### The thickness of a film with (100) faces that gives GaAlN2 (Pmn2_1) a chosen electron affinity

Calculations with PBE, run in Quantum ESPRESSO, were used to find the thickness of a film with (100) faces that brings the electron affinity of GaAlN2 (Pmn2_1) to 3.58 eV, allowing a deviation of 0.01 eV. Calculations for this entry are available only at 4.8, 6.3, 7.9 and 9.5 Å.

A first calculation at 9.5 Å returns 3.52 eV.

The opening run sat at the end of the available range and fell short of the target. Only one direction is left to try, so 7.9 Å follows, with a result of 3.59 eV. The value is close enough to the target of 3.58 eV, which ends the search after two runs.